On the biaxial strain in the (001) plane required for a specified density in Ta2O5 (Cmmm)

Calculations with PET-OMAD-S in UPET 0.3.1 are used to find the biaxial strain in the (001) plane at which the density of Ta2O5 (Cmmm) matches 8.05 g/cm³, with a tolerance of 0.04 g/cm³. Runs were possible at -3, -1.5, 0, +1.5 and +3 % only, and the discussion below is confined to these settings.

The search begins at 0 %, where the result is 7.61 g/cm³. At -3 %, the calculation gives 8.06 g/cm³. This setting was selected because the preceding value was too low and because stretching a crystal usually lowers its density. With this result, the target of 8.05 g/cm³ is met within the tolerance, and the search concludes after two runs. An interpolation between the runs places the exact value of 8.05 g/cm³ at approximately -2.93 %.